The task is to find the biaxial strain in the (001) plane that gives RbHO (P2_1/m) a volume per atom of 18.541 Å³ within 0.010 Å³. Each run is a PBE calculation in CP2K. The set of possible settings is fixed: -0.8, 0, +0.8 and +1.6 %.

I started at 0 %, which gives 18.406 Å³. So far the value is too low. The next setting follows from the fact that stretching a crystal usually gives it more volume, which points to +1.6 %. Its result is 18.620 Å³.

A straight line through the last two runs reaches the target at about +1.01 %. The nearest available setting is +0.8 %, which gives 18.544 Å³. That meets the target within the tolerance, and the search ends there.